The aim was to find the biaxial strain in the (001) plane at which the volume per atom of Cd4HgTe5 (I-4) reached 33.73 Å³, within 0.06 Å³. Each run was a Stillinger-Weber calculation in LAMMPS. Only -1, 0, +1 and +2 % were available as settings for the runs.

The first run, at 0 %, gave 33.92 Å³.

The last value was too high. The next setting, -1 %, was taken from the side indicated by the fact that stretching a crystal usually gives it more volume, and the run gave 33.61 Å³. Since -1 % and 0 % are neighbouring settings and their results enclosed 33.73 Å³, no further runs were possible. Neither was within the tolerance. The closest value, 33.61 Å³, came from -1 %, and a straight line between the two results reached the target at about -0.6 %.